The search covers 11 crystals of space group Cm. Target: a band gap of 1.09 eV, within 0.08 eV. Each candidate is calculated in turn, with PW91 in Quantum ESPRESSO 7.5. The geometries are PBE-relaxed.

The mean atomic mass of all candidates is already at hand:

| candidate | mean atomic mass (u) |
|---|---|
| TaMo5N6 | 62.1 |
| Cd5Hg5Se8S2 | 113.0 |
| AlGaO3 | 28.9 |
| Mg6Te5S | 68.0 |
| Sc2GeSnTe5 | 102.1 |
| Cd6Te5S | 112.0 |
| Hg6Te5S | 156.1 |
| Zn5Cd5Se8S2 | 79.2 |
| Ga3InBiSb2P | 100.9 |
| AlGaIn2P4 | 56.3 |
| Zn6Te5S | 88.5 |

Earlier results for crystals of space group Cm show a trend. Those with a higher mean atomic mass mostly have a smaller band gap. This guides the choice.

1. Cd5Hg5Se8S2 is calculated first. It gives 0.00 eV.
2. The result falls short of the target. So the search moves to a lower mean atomic mass, picking Zn5Cd5Se8S2 (79.2 u). The result is 0.59 eV.
3. Linear estimate for the mean atomic mass: about 50.6 u. Nearest remaining candidate: AlGaIn2P4, at 56.3 u. Result: 1.04 eV.

This crystal fits the requirement. No further candidates are needed.